### Finding the biaxial strain in the (010) plane that gives ZnPdO2 (Pmna) the right mean nearest-neighbour distance

Calculations with PBE in VASP 6.6.1 are used to track down the biaxial strain in the (010) plane at which the mean nearest-neighbour distance of ZnPdO2 (Pmna) comes to 2.025 Å, allowing a margin of 0.001 Å. Runs are available at -2, -1, 0, +1 and +2 % and at no other settings.

A first calculation at -1 % yields 2.028 Å. It is known that stretching a crystal usually moves its atoms apart. Since the value found so far is too high, the search shifts accordingly to -2 %, where the result is 2.023 Å. The search closes without a match. The target of 2.025 Å lies between the results for -2 % and -1 %, two adjacent settings, but both miss by more than the tolerance allows. Of the pair, -2 % comes nearest with 2.023 Å. Interpolating linearly between them puts the target at about -1.6 %.